At which shear strain between [0001] and [11-20] does the mean nearest-neighbour distance of Ti (hcp) come to 2.7799 Å, to within 0.0040 Å? This question is addressed through PBEsol calculations carried out in VASP 6.6.1. Calculations can be carried out only at the following settings: 0, +2.25, +4.5 and +6.75 %.

The initial run was made at 0 % and produced 2.8346 Å.

The first run used the setting at one end of the range, and its value came out too high. That leaves only the settings on one side, so +4.5 % is tried next. It gives 2.7822 Å. This value agrees with the target of 2.7799 Å within the tolerance, and the search ends here.